The question here is at which strain along [001] under uniaxial stress the band gap of SiGe3 (P-4m2) reaches 0.505 eV, within 0.020 eV. I answer it with calculations using MS2 in GPAW. Runs are possible only at the following settings: 0, +1.5, +3 and +4.5 %.

First run: at 0 %, the value is 0.704 eV.

The starting point was the extreme setting, and the value it produced was too high. Because no setting lies further out, the remaining candidates are all on one side. Running +3 % gives 0.509 eV. The result is within the tolerance, so no further runs are needed. The search took two runs in total.